## Search among crystals that contain germanium for a target band gap

Among 16 crystals that contain germanium, the search looks for a band gap of 1.67 eV, allowing 0.05 eV. Each candidate is calculated separately with HSEsol in VASP. The crystal structures were relaxed beforehand with rVV10. The mean atomic mass of every candidate is already known and is listed below.

\begin{tabular}{lrr}
\hline
candidate & structure & mean atomic mass (u) \\
\hline
GeBi2Te2S2 & R3m & 115.7 \\
GeBi2Sb2S7 & P3m1 & 79.9 \\
GeBi2Te4 & R-3m & 143.0 \\
Ge3SnO4 & I4mm & 50.1 \\
Ge2Sn2TeSe2S & Pm & 87.5 \\
GeSnTeSe & Pm & 99.5 \\
GeSnO2 & P4mm & 55.8 \\
GeS & Pnma & 52.3 \\
PtGeSe2S2 & P2/m & 81.6 \\
Ge2As2Te5 & P-3m1 & 103.7 \\
ScGeSnSbTe5 & P3m1 & 110.7 \\
ScGe2SbTe5 & P3m1 & 105.6 \\
GeSn3O4 & I4mm & 61.6 \\
GeSnF4 & P2\_1 & 44.6 \\
GeO & P4/nmm & 44.3 \\
Sc2Ge2Te5 & P-3m1 & 97.0 \\
\hline
\end{tabular}

For crystals that contain germanium, earlier results link a higher mean atomic mass to a smaller band gap in most cases. Candidates are chosen with this in mind. The first candidate is GeO. Its band gap comes out as 1.87 eV. The result exceeds the target. Next comes Ge3SnO4, whose mean atomic mass is higher at 50.1 u. Result: 1.66 eV. This crystal is the one sought, and the search stops after two runs.